# Search for a given effective electron mass among crystals that contain germanium

Among 12 crystals that contain germanium, one is sought whose effective electron mass equals 0.70 mₑ, to within 0.02 mₑ. Candidates are calculated one after another with r2SCAN, using VASP 6.6.1.

Previous calculations have established the minimum direct gap of each candidate, and these values are summarized in the table.

```
candidate           minimum direct gap (eV)
ZrSiGeO6 (P2)                         5.264
GeSn3O8 (Pmmm)                        1.538
Sc4HfSi2GeO14 (Cm)                    5.028
Si2GeSnO8 (Cmm2)                      3.293
Si3GeO8 (P3m1)                        5.478
Zn3Si2GeP6 (C2)                       0.978
SiGeSn2O8 (I-4m2)                     2.467
Si5GeN8 (I-4)                         4.444
SrGeTeS6 (P312)                       0.648
SiGe2 (Imma)                          0.617
ZnGe3O7 (C2)                          2.949
Ge3Sn3N8 (P-6)                        1.163
```

Earlier results for crystals that contain germanium show that those with a larger minimum direct gap mostly have a larger effective electron mass, and this tendency guides the choice of candidates.

For SiGeSn2O8, the first candidate, the effective electron mass is found to be 0.25 mₑ. Because this value is below the target, the next calculation concerns Si2GeSnO8, whose minimum direct gap is larger, at 3.293 eV. It returns 0.33 mₑ. Since the value falls short of the target, the search turns to a crystal with a larger minimum direct gap, namely Si5GeN8 (4.444 eV). The result is 0.68 mₑ. With 0.68 mₑ, Si5GeN8 satisfies the target of 0.70 mₑ, after three runs.